We looked for a crystal among 14 crystals of 5 elements whose bulk modulus is 71.2 GPa, with a tolerance of 1.0 GPa. Each candidate was calculated in turn with PET-MAD-S 1.6 in UPET. For each candidate, the mean nearest-neighbour distance is known from previous calculations:

\begin{tabular}{lr}
\hline
candidate & mean nearest-neighbour distance (Å) \\
\hline
AlGaCu2SeS3 (P1) & 2.2946 \\
Zn6Be4Te6SeS3 (Pm) & 2.3582 \\
Zn2Si2SbAsP2 (P1) & 2.3444 \\
ScAlIn4As5N (P3m1) & 2.4460 \\
Zn4AlGaAg2Se8 (Amm2) & 2.4472 \\
Al3Ga3BiSb3As2 (Cm) & 2.5538 \\
Mg3ZnSi2Sn2N8 (C2) & 1.8782 \\
In8SbAs4PN2 (P1) & 2.4065 \\
ZnCdHg2SeS3 (Pmm2) & 2.4696 \\
Cd6Hg2Te6SeS (R3m) & 2.7166 \\
Hf3SnTeSe2S5 (Cm) & 2.6007 \\
Ba4Cu4SbAsP2 (Imm2) & 2.7666 \\
Ga4In6SbAs3P6 (Pm) & 2.4985 \\
AlIn5SbAs3N2 (P1) & 2.2906 \\
\hline
\end{tabular}

To pick candidates, we used a trend from earlier results for crystals of 5 elements. There, a larger mean nearest-neighbour distance mostly comes with a lower bulk modulus.

For In8SbAs4PN2, our first candidate, we get a bulk modulus of 63.8 GPa.

The value is below the target, so we picked Zn2Si2SbAsP2, which has a smaller mean nearest-neighbour distance (2.3444 Å). Its result is 70.8 GPa.

Since this is within the tolerance of the target, we can stop here.